The mean nearest-neighbour distance of Ti3Al (P6_3/mmc) is to be brought to 2.7868 Å, within 0.0003 Å, by adjusting the shear strain between [0001] and [1-100]. Each setting is calculated with PBEsol using VASP. Calculations are available only at the following settings: 0, +1.2, +2.4 and +3.6 %.

At 0 %, the first run yields 2.7897 Å. The first run was made at a setting at one end of the range, and its value was too high, so only settings on one side remain. The next run therefore uses +1.2 %, which gives 2.7877 Å. The change was in the right direction but too small. Going on to +2.4 % gives 2.7861 Å. Here the search finishes with no setting inside the tolerance. The results for +1.2 % and +2.4 %, which sit next to each other among the available settings, bracket the target of 2.7868 Å. The nearest result is that of +2.4 %, 2.7861 Å, and a linear estimate puts the target at about +1.9 %.

All of the runs mentioned so far are collected below, in the sequence in which they were made.

```json
[
  {"strain (%)": 0, "mean nearest-neighbour distance (Å)": 2.7897},
  {"strain (%)": 1.2, "mean nearest-neighbour distance (Å)": 2.7877},
  {"strain (%)": 2.4, "mean nearest-neighbour distance (Å)": 2.7861}
]
```